Memo: biaxial strain in the (001) plane needed to reach a target strain normal to the plane for ZnS (zinc blende)

Question: at which biaxial strain in the (001) plane does the strain normal to the plane of ZnS (zinc blende) reach 0.5 %, within 0.1 %? Calculations with CHGNet 0.3.0 in the chgnet package are used to answer it. Only the following settings can be checked: -1, -0.5, +0.5 and +1 %.

First, at -1 %: 1.3 %. So far the value is too high, and a crystal that is stretched in a plane usually gets thinner across it. On that basis +0.5 % is next. Outcome: -0.6 %. On a linear estimate the target lies at about -0.37 %. Running at the nearest available setting, -0.5 %, yields 0.5 %. Since this is within tolerance, the search ends after three runs.